Dependence of the in-plane stress of AuSn (NiAs type) on biaxial strain in the (0001) plane

At which biaxial strain in the (0001) plane does the in-plane stress of AuSn (NiAs type) equal 1.6 GPa, within 0.4 GPa? PBEsol calculations in the unnamed code are used to answer this. Runs are available at -2.4, -1.2, +1.2 and +2.4 % and at no intermediate or further settings.

The run at -2.4 % is the first and gives -3.9 GPa. The result so far is too low. Since more stretching needs more tensile stress, the next run used -1.2 %, which gave -2.0 GPa. A linear estimate based on the last two runs gives +1.1 %. This is rounded to the nearest available setting, +1.2 %, which gives 1.8 GPa. This meets the target: at +1.2 %, the value is 1.8 GPa.

The runs described above are listed in the following table in order of execution.

```
strain (%)	in-plane stress (GPa)
-2.4	-3.9
-1.2	-2.0
1.2	1.8
```